The minimum direct gap across crystals of space group R3m: looking for a given value

There are 8 crystals of space group R3m to choose from. The target is a minimum direct gap of 2.18 eV, with a tolerance of 0.09 eV. The candidates are calculated one after another with mBJ in VASP. A relaxation with PBEsol was done first. The calculations here use the resulting structures.

The mean atomic mass does not need to be calculated. The table lists it for every candidate.

| candidate | mean atomic mass (u) |
|---|---|
| CaTiO3 | 27 |
| SrTiO3 | 37 |
| Cd4HgSe4S | 100 |
| Mg4Zn4Se3S5 | 47 |
| ScAgS2 | 54 |
| Al4SbAs3 | 57 |
| SiGe9 | 68 |
| BaTiO3 | 47 |

Earlier results for crystals of space group R3m show a trend. Those with a higher mean atomic mass mostly have a smaller minimum direct gap. We use this to guide the choice.

The first candidate is SrTiO3. Its minimum direct gap comes out as 3.37 eV. The last result is above the target. So I looked for a higher mean atomic mass. Al4SbAs3 has a mean atomic mass of 57 u and gives 1.45 eV. The value lies below the target. A crystal with a lower mean atomic mass is therefore next. This is Mg4Zn4Se3S5, at 47 u. The result is 3.35 eV. A linear estimate from the last two results gives a mean atomic mass of about 53 u. The closest remaining candidate is ScAgS2, at 54 u. Its result is 2.59 eV. After four runs, no matching crystal was found. The search rule and the earlier results set the expected mean atomic mass between 54 u and 57 u. However, no untried candidate has a mean atomic mass in this interval. The nearest result belongs to ScAgS2, with a value of 2.59 eV.